**Finding a crystal with a set volume per atom among crystals that contain cadmium**

Which of 13 crystals that contain cadmium has a volume per atom of 24.0 Å³, within 0.8 Å³? Candidates are calculated one at a time, using SevenNet-l3i5 in SevenNet.

The table below gives the known mean atomic mass of each candidate.

```
candidate   structure  mean atomic mass (u)
CdPb2Te3        P-3m1                   152
CdNi3N          Pm-3m                    60
Cd2SnO4          Imma                    58
CdPbS2           R-3m                    96
CdCS3            R-3c                    44
MgCd2Se3         P3m1                    81
CdS         NiAs type                    72
MgCdGeSnO6         R3                    42
SrCd2Sb2        P-3m1                   111
ScCdGe         P6_3mc                    77
CdSn4S5        I4/mmm                    75
CdCoSi2As2        R3m                    63
Cd2SiO4        I4/mmm                    45
```

Among crystals that contain cadmium, a higher mean atomic mass mostly goes with a larger volume per atom. Earlier results show this. The choice of candidate follows it.

1. First up: CdS, with a calculated volume per atom of 21.1 Å³.
2. The result is too low. Next is MgCd2Se3, with a higher mean atomic mass (81 u). It gives 29.0 Å³.
3. Fitting a straight line to the last two points gives a mean atomic mass of about 75 u. CdSn4S5, at 75 u, is the nearest match left. It yields 24.5 Å³.

This crystal meets the target of 24.0 Å³. The search stops.